To see at which shear strain between [100] and [001] Al2Ga3Sb4As (Imm2) attains a band gap of 0.55 eV, within 0.02 eV, we run a sequence of calculations with r2SCAN in VASP. The structures used here were not relaxed with the same method. They had been relaxed earlier with PBEsol. The calculations are limited to a fixed set of settings, namely 0, +2.25, +4.5 and +6.75 %, and no values in between are available.

We begin at 0 % and obtain 0.75 eV.
With the first run at one end of the range and its value too high, there is only one direction left to search. +4.5 % comes next and yields 0.55 eV.
The result is close enough to the target of 0.55 eV, and no further runs are needed.